**Finding the biaxial strain in the (110) plane at which SiO2 (rutile) reaches a target density**

Using PBEsol in Quantum ESPRESSO 7.5, we search for the biaxial strain in the (110) plane at which the density of SiO2 (rutile) equals 4.094 g/cm³ to within 0.010 g/cm³. In answering this, we are restricted to the settings at which a run can be made, namely 0, +1, +2 and +3 %.

Our first run is made at 0 % and returns 4.229 g/cm³. We know that stretching a crystal usually lowers its density. With the current value too high, this points us toward +2 %, and the run there gives 4.089 g/cm³. This meets the target of 4.094 g/cm³ within the tolerance, which brings the search to an end. If we interpolate between the runs, the value of exactly 4.094 g/cm³ corresponds to about +1.93 %.